## Screening crystals that contain nitrogen for a chosen value of shear modulus

I looked for a crystal among 11 crystals that contain nitrogen whose shear modulus is 103.47 GPa, allowing 4.00 GPa either way, using MACE-MPA-0 in MACE 0.3.16 on one candidate at a time. I list the formation energy of each candidate here, as known from earlier calculations.

```
candidate   structure  formation energy (eV/atom)
Ti2Ta4N3         C2/m                     -1.0756
Ga6P5N             Cm                     -0.2097
ZrTi2NbN4         R3m                     -1.5472
Ti2Nb3N5         R-3m                     -1.2995
Sc3In2N5       I4/mmm                     -1.0321
Nb2Cr2CN       P2_1/m                     -0.5694
Sc2AlGaN4         I-4                     -1.2406
ZrCrN2           R-3m                     -1.0032
Hf2Ti2NbN5       Imm2                     -1.6250
CrMoN          P4/nmm                     -0.3115
GaIn5As5N          Cm                     -0.1403
```

For crystals that contain nitrogen, earlier results suggest that the shear modulus is mostly lower when the formation energy is higher. I pick the next candidate with this in mind. The first run, on Ti2Nb3N5, gives 120.68 GPa. Too high, so I move to a higher formation energy and pick Ti2Ta4N3 (-1.0756 eV/atom). The result is 109.94 GPa. Drawing a straight line through the two most recent results, the target corresponds to a formation energy of roughly -0.9407 eV/atom. Of the candidates left, ZrCrN2 (-1.0032 eV/atom) is nearest, and its result is 104.49 GPa. This crystal meets the target within the tolerance, and I stopped after three runs.